Lattice parameter b of TaVO5 (Cmmm) as a function of pressure

The question addressed here is at which pressure the lattice parameter b of TaVO5 (Cmmm) comes to 8.9600 Å, allowing a deviation of 0.0100 Å. Calculations with r2SCAN, run in VASP, are used to answer it. Because runs are possible only at 0, 1.5, 3, 4.5 and 6 GPa, any setting outside this list lies beyond what the data set can address.

The first run, at 0 GPa, gives 9.1664 Å. The value so far was too high, and since pressure usually shortens the lattice parameters, the search moved to 1.5 GPa, which gave 9.0976 Å.

A linear estimate from the last two runs places the target near 4.5 GPa, so the next run is made at the nearest available setting, 4.5 GPa. It yields 8.9643 Å. That result lies close enough to the target of 8.9600 Å, and no further runs were needed.